Identifying a crystal with a given maximum gap near the Fermi level among point defects in crystals that contain strontium

Among 16 point defects in crystals that contain strontium, the crystal with a maximum gap near the Fermi level of 4.7 eV, within 0.2 eV, was searched for by calculating candidates individually with r2SCAN in VASP.

The change in volume per atom of each candidate, as obtained in earlier calculations, appears in the table below.

```
candidate  crystal structure                      defect  change in volume (%)
SrAlGeH                 P3m1  Hg-doped, cell of 72 atoms                 0.633
Sr2HfSnO6               I4/m  Pb-doped, cell of 40 atoms                 1.273
SrBrF                 P4/nmm  Te-doped, cell of 24 atoms                 3.823
SrTiO3      cubic perovskite  Ga-doped, cell of 40 atoms                 0.025
SrBi2O6                P-31m  Ti-doped, cell of 27 atoms                −2.312
SrF2                fluorite  Se-doped, cell of 24 atoms                 8.136
SrCd2As2               P-3m1  Li-doped, cell of 30 atoms                −0.812
Sr2SeS                P4/mmm  Sb-doped, cell of 32 atoms                 1.756
Sr2MgSO6               Fm-3m  Li-doped, cell of 40 atoms                 0.376
Sr2GeS4               P2_1/m  Ca-doped, cell of 28 atoms                −0.944
SrCa3F8                Pm-3m                     6.25% O                 0.588
SrCuSeF               P4/nmm  Sb-doped, cell of 32 atoms                 2.015
Sr3AlAs3                Cmce  Ga-doped, cell of 28 atoms                −0.024
Sr2NiWO6                I4/m  Fe-doped, cell of 40 atoms                −0.234
Sr2ZnBiP              P2_1/m  Sb-doped, cell of 30 atoms                −0.491
Sr2SiCN4                C2/m  Ga-doped, cell of 32 atoms                 0.987
```

The selection relied on a trend seen in earlier results for point defects in crystals that contain strontium, in which a larger change in volume per atom usually accompanies a larger maximum gap near the Fermi level.

Li-doped SrCd2As2 was calculated first, with a maximum gap near the Fermi level of 0.7 eV.

The result lies below the target. The next candidate, Te-doped SrBrF, has a larger change in volume per atom (3.823 %) and gave 4.1 eV.

With the result below the target, the search moved to Se-doped SrF2, whose change in volume per atom is larger at 8.136 %, and obtained 4.8 eV.

This crystal thus satisfies the target of 4.7 eV and concludes the search.